On the pressure required for a given volume per atom of NiIrRu2 (P2/m)

For NiIrRu2 (P2/m), the pressure is sought at which the volume per atom equals 12.72 Å³ within a tolerance of 0.03 Å³. The calculations are done with PBEsol in Quantum ESPRESSO. The settings for which runs can be made are limited to 0, 5, 10 and 20 GPa. Values between or beyond these cannot be calculated.

The search begins at 10 GPa, where the result is 12.54 Å³. The current value is too low. It is known that pressure lowers the volume per atom, so the search continues with 0 GPa, which yields 12.90 Å³. The straight line through the two most recent results meets the target at roughly 5.0 GPa. At 5 GPa, the nearest setting available, the result is 12.71 Å³. This result is acceptable within the tolerance, which ends the search.